At which biaxial strain in the (0001) plane does the density of SiGe3 (P3m1) reach 4.62 g/cm³, within 0.01 g/cm³? Calculations with MACE-MPA-0 in MACE 0.3.16 answer this. Runs are available only at -1.5, -0.75, 0, +0.75 and +1.5 %.

The first run, at 0 %, gives 4.51 g/cm³. It is known that stretching a crystal usually lowers its density. The value so far being too low, -0.75 % was chosen next and gave 4.57 g/cm³. A straight line through the last two runs reaches the target at about -1.37 %. The nearest available setting, -1.5 %, gives 4.62 g/cm³. The target of 4.62 g/cm³ is met within the tolerance, and the search is complete.